Using HLE16 in VASP, we calculate the minimum direct gap of 8 crystals that contain aluminium one after the other until one reaches 1.3 eV within 0.1 eV. Before these calculations, we relax the crystal structures with HSE06. The table below gives the known mean atomic mass of each candidate.

| candidate | mean atomic mass (u) |
|---|---|
| LaAlAg2O4 (C2/m) | 55.7 |
| AlGaAsP (Pmm2) | 50.7 |
| AlInAs2 (P3m1) | 72.9 |
| LaAlCu2O4 (C2/m) | 44.6 |
| Li2LaAlO4 (C2/m) | 30.5 |
| Al3Ga3Sb2As3P (Cm) | 65.8 |
| AlGa2As2P (Imm2) | 57.9 |
| LaAlAu2O4 (C2/m) | 78.0 |

The choice of the next candidate follows a trend seen in earlier results for crystals that contain aluminium: a higher mean atomic mass mostly comes with a smaller minimum direct gap.

We take Li2LaAlO4 first and obtain a minimum direct gap of 2.2 eV. Too high a value calls for a higher mean atomic mass. With 57.9 u, AlGa2As2P fits, and its calculation yields 1.6 eV. From a linear estimate through the last two points, the target requires a mean atomic mass near 71.6 u. The nearest remaining candidate is AlInAs2, at 72.9 u, which gives 0.9 eV. Drawing a straight line through the two latest results, we expect the target at a mean atomic mass of roughly 64.3 u. Al3Ga3Sb2As3P, with 65.8 u, lies nearest among the rest. It yields 1.2 eV. This is the crystal the search looks for, and the search ends after four runs.